The target is a lattice parameter c of 6.8917 Å for TiTa2NbO8 (Immm), with an accepted deviation of 0.0030 Å. The required pressure is found from a series of MACE-MPA-0 calculations in MACE 0.3.16. Calculations can be performed only at 0, 2, 4 and 6 GPa.

At 0 GPa, a value of 6.9120 Å is obtained in the first run. So far the result is too high. It is known that pressure usually shortens the lattice parameters. The search is therefore moved to 2 GPa, and 6.8915 Å is obtained. The search therefore ends, the target of 6.8917 Å having been reached within the tolerance after two runs.